To identify which of 15 crystals of space group Amm2 had a net spin moment per atom of 1.53 μB within 0.06 μB, the candidates were calculated individually with PBE in Quantum ESPRESSO.

Previously calculated values of the density of states near the Fermi level for the candidates were as follows.

```
candidate    DOS within 0.2 eV of the Fermi level (states/eV per atom)
Zr3VCN3                                                          0.395
Be3CuO4                                                          0.310
NaLaNi2O4                                                        0.360
BaSrRu2O6                                                        0.593
MnFeNi5Pd                                                        0.690
NaLaRu2O6                                                        0.527
Al3CoCuRu                                                        0.446
Zr2VPd3Si3                                                       0.455
MnFeCoPd                                                         0.835
Fe2CoNiPd2                                                       0.793
Ti2TaCo3Ge3                                                      0.758
Zr2VCoH6                                                         0.445
IrWO5                                                            0.254
Hf3VCN3                                                          0.368
Mn3Fe2RuAs3                                                      0.452
```

In earlier results for crystals of space group Amm2, crystals whose density of states near the Fermi level was higher mostly also had a larger net spin moment per atom. Candidates were chosen with this in mind.

For Be3CuO4, the first candidate, the calculated net spin moment per atom was 0.12 μB. The value lay below the target, so the search moved to a higher density of states near the Fermi level. For MnFeNi5Pd, with 0.690 states/eV per atom, the calculation gave 1.24 μB. A linear estimate based on the last two results gave a density of states near the Fermi level of about 0.788 states/eV per atom. The candidate Fe2CoNiPd2, with 0.793 states/eV per atom, was closest and resulted in 1.51 μB. The crystal was therefore the one sought, and the search concluded.